At what strain along [0001] under uniaxial stress does the volume per atom of Zn5Se2S3 (R3m) reach 20.718 Å³, within 0.010 Å³? We answer this with calculations using MACE-MPA-0+D3(BJ) in MACE. Only the following settings are available for runs: -2.25, -1.5, -0.75 and 0 %.

A first calculation at 0 % yields 20.799 Å³. Our current result is too high. We know that stretching a crystal usually gives it more volume, and this tells us to move to −1.5 %. There the value is 20.645 Å³.

From a straight line through the last two points we estimate −0.79 %. The closest setting available is −0.75 %, giving 20.720 Å³. The value falls within the tolerance, so no further runs are needed. In all, the search took three runs.